# A crystal with a given Young's modulus among crystals of space group I4mm that contain silicon

Among 15 crystals of space group I4mm that contain silicon, one with a Young's modulus of 92.3 GPa (tolerance 10.0 GPa) is sought. Each candidate is calculated in turn with PET-OMat-S in UPET. Known formation energies of the candidates, from earlier calculations:

```
candidate     formation energy (eV/atom)
CoNiRuSi6                          -0.38
TiCoRuSi6                          -0.34
Ta2V2Si4As3P                       -0.47
CoW2Si3Ge3                         -0.03
SrGaNi2Si                          -0.48
CoPdRuSi6                          -0.33
CoPtRuSi6                          -0.41
CaGaNi2Si                          -0.54
VW2Si5Ge                           -0.30
VW2Si3Ge3                          -0.15
NbW2Si3Ge3                         -0.18
Ni4Pd3SiGe4                        -0.30
TaNbWSi6                           -0.39
CoIrRuSi6                          -0.40
EuGaNi2Si                          -0.58
```

Among crystals of space group I4mm that contain silicon, a higher formation energy has mostly gone with a higher Young's modulus in earlier results, and the choice follows this.

The first run, for NbW2Si3Ge3, gives 313.8 GPa.

The result is too high. Ta2V2Si4As3P, with the lower formation energy of -0.47 eV/atom, follows and gives 267.6 GPa.

Too high, hence EuGaNi2Si, with formation energy -0.58 eV/atom, which is lower. It gives 86.7 GPa.

This is the crystal sought. The search took three runs.